# Selection of a crystal with a target formation energy from crystals of space group P3m1 that contain nitrogen

Calculations with MACE-MPA-0+D3(BJ) in MACE are used to identify which of 17 crystals of space group P3m1 that contain nitrogen has a formation energy of −0.78 eV/atom, within 0.06 eV/atom. The candidates are treated one at a time.

For all candidates, the mean atomic mass is available beforehand. The values are as follows.

```
candidate,mean atomic mass (u)
GaInN2,53.1
Al2InN3,35.1
SiGeN2,32.2
Ga2PN,46.1
Al3P2N,26.2
In2PN,68.7
ScInN2,46.9
YScAlN3,33.8
ScGaIn2N4,50.0
AlGa2N3,34.7
ScAlN2,25.0
YAlN2,36.0
ScAl2InN4,33.7
YGa2N3,45.1
Ga2AsN,57.1
ScAlInN3,38.1
In8P7N,71.8
```

Within crystals of space group P3m1 that contain nitrogen, earlier results show a higher formation energy mostly accompanying a higher mean atomic mass, which guides the selection.

The search begins with In8P7N, which gives −0.12 eV/atom.

Since the value is too high, a candidate with a lower mean atomic mass follows, namely GaInN2 with 53.1 u. The calculation gives −0.27 eV/atom.

This is too high, so a crystal with a lower mean atomic mass is taken next: YAlN2, whose mean atomic mass is 36.0 u. It gives −1.35 eV/atom.

A straight line through the last two results puts the target at a mean atomic mass of about 45.0 u. YGa2N3 comes nearest among those left, at 45.1 u. It gives −0.79 eV/atom.

Having reached the target after four runs, the search ends with this crystal.